# Finding the share of C replaced by B that gives Si5SnC6 (Cm) a chosen maximum gap near the Fermi level

We searched for the share of C replaced by B that gave Si5SnC6 (Cm) a maximum gap near the Fermi level of 2.01 eV, within 0.06 eV. The calculations used PBE+D3(BJ) in SIESTA 5.4.2. Before these calculations, the structures were relaxed with PBEsol. We could run the calculations at 0, 5.56, 8.33 and 16.67 % and at no other settings.

The first run was at 16.67 %. It gave 0.78 eV. The first run sat at the edge of the available settings, and its value came out too low. That left one side to search. 5.56 % came next and gave 1.83 eV.

That moved toward the target, but too little. We went further, to 0 %. It gave 2.03 eV. That fell within the tolerance. No further run was needed.